Using VASP with PBEsol, 12 crystals that contain germanium are screened one at a time for a density of 5.815 g/cm³, within 0.200 g/cm³. Each candidate's mean atomic mass is available beforehand, as listed here.

| candidate | structure | mean atomic mass (u) |
|---|---|---|
| Ni2Pd2Si3Ge | Pm | 60.89 |
| NiGe | CsCl type | 65.66 |
| La3AgGeS7 | P6_3 | 68.47 |
| Ge2SeSO6 | Pm | 35.23 |
| Hf2Ti2Si3Ge | Pm | 76.20 |
| Ge2CO6 | C222 | 28.14 |
| SiGeSn2O8 | I-4m2 | 38.84 |
| Ir8SiGe3 | Pmm2 | 148.64 |
| MnCo3Ge3Pb | R3 | 82.10 |
| SiGe8Sn3 | P31m | 80.44 |
| Cu2GeO4 | I4_1/amd | 37.67 |
| WGe2SnO8 | P2/m | 47.98 |

Guided by earlier results for crystals that contain germanium, where a higher mean atomic mass mostly came with a higher density, the search picks candidates accordingly.

A first calculation for NiGe returns 8.669 g/cm³.

Too high. Moving to a lower mean atomic mass, the next candidate is SiGeSn2O8 (38.84 u), which gives 5.804 g/cm³.

Target of 5.815 g/cm³ met. This crystal is the one the search was after.